At which pressure does the lattice parameter b of Ni3PdGe4 (Pm) come to 3.428 Å, within 0.005 Å? I settle this with PBEsol calculations in Quantum ESPRESSO. The set of settings I can compute is fixed to 0, 5, 10 and 15 GPa, and no other setting can be checked.

My first calculation is at 0 GPa, with a result of 3.466 Å.

So far the value is too high. It is known that pressure usually shortens the lattice parameters. I therefore choose 10 GPa as the next setting and obtain 3.400 Å.

I estimate the target at about 5.8 GPa with a straight line through the previous two runs. Running at 5 GPa, the nearest setting, I obtain 3.429 Å.

The target of 3.428 Å is reached at 5 GPa, with 3.429 Å. This concludes the search after three runs.